We want the pressure at which CrCuIN (R3m) has a lattice parameter c of 20.6050 Å, to within 0.0600 Å. The runs use rev-vdW-DF2 in VASP. The available settings are 0, 1, 2 and 4 GPa. There are no runs at any other setting.

First run, at 0 GPa: 20.7379 Å.

Current value: too high. The physics says that pressure usually shortens the lattice parameters, so the next setting is 1 GPa, and it yields 20.4234 Å.

The search ends without a match. The target of 20.6050 Å falls between the results for 0 GPa and 1 GPa, which are neighbours, but both miss the tolerance. 0 GPa comes closest with 20.7379 Å. Interpolating linearly gives about 0.4 GPa for the target.